## Si (Ia-3): adjusting biaxial strain in the (001) plane to reach a prescribed in-plane stress

The aim is to find the biaxial strain in the (001) plane at which the in-plane stress of Si (Ia-3) reaches 1.943 GPa, within 0.400 GPa. This is determined by a series of PBE calculations in GPAW 26.7.0. Within this study, a crystal can be evaluated at -2, -1, +1 and +2 % only.

The search begins at -1 %, where the result is -1.739 GPa.
So far the value is too low. It is known that more stretching needs more tensile stress. The search therefore moves to +1 %, and the result is 1.862 GPa.
The target of 1.943 GPa is thereby met within the tolerance, and the search stops here.